**Effect of biaxial strain in the (0001) plane on the mean nearest-neighbour distance of Sc4GeTe7 (P-3m1), with a target value in view**

Using vdW-DF-cx in SIESTA, I look for the biaxial strain in the (0001) plane at which Sc4GeTe7 (P-3m1) reaches a mean nearest-neighbour distance of 2.904 Å, within 0.001 Å. Available settings: -1.6, -0.8, 0, +0.8 and +1.6 %. Calculations at other settings are not possible.

I start at 0 % and obtain 2.890 Å.

My current result is too low, and stretching a crystal usually moves its atoms apart. I therefore chose +1.6 % and obtained 2.904 Å.

That is within the tolerance, so the search ends here.